At what share of O replaced by N does the lattice parameter a of Ta2O5 (Cmmm) come to 3.8714 Å, to within 0.0010 Å? I looked for it with PBE, run in VASP. Any run would have to use one of 0, 5, 10 and 20 %.

I started at 20 %. That gives 3.8511 Å. My first run sat at the very end of the available settings. Its value came out too low. So the search can only move in one direction. I ran 10 % next. The result is 3.8584 Å.

The last step helped, but not enough. 5 %, further along, gives 3.8652 Å. From the last two runs, a linear estimate gives about 0.4 %. The closest available choice is 0 %. The result there is 3.8711 Å. That is close enough to the target of 3.8714 Å, and I stopped there.